**Setting the band gap of Mg2H2O3 (single layer) through the biaxial strain in its plane**

We want to know at which biaxial strain in its plane the band gap of Mg2H2O3 (single layer) comes to 7.623 eV, give or take 0.004 eV. The calculations were done with GLLB-SC in GPAW 26.7.0. The crystal structures were relaxed beforehand with a different method, PBEsol. Keep in mind that we can run it at 0, +0.75, +1.5 and +3 %, and at no other setting.

Starting at 0 %, the result was 7.655 eV.
The first run was at one end of the available settings, and its result came out too high. That leaves only the settings on one side, so the next run used +1.5 %, which gives 7.624 eV.
This result is close enough to 7.623 eV, so no further runs are needed. The search took two runs in total.